We ask at which biaxial strain in the (111) plane the density of Si (diamond) reaches 2.28 g/cm³, within 0.01 g/cm³, and answer with PBEsol calculations in VASP 6.6.1. Runs are available at -2.4, -1.2, 0, +1.2 and +2.4 % and at no other setting.

At 0 %, the first calculation yields 2.32 g/cm³. With the value too high, the study turns to the side that the physics favours, because stretching a crystal usually lowers its density. It runs +2.4 % and obtains 2.24 g/cm³. The linear estimate from the last two runs points to about +1.2 %, so we run at +1.2 %, the closest available setting. It yields 2.28 g/cm³. This is within the tolerance, so the search ends.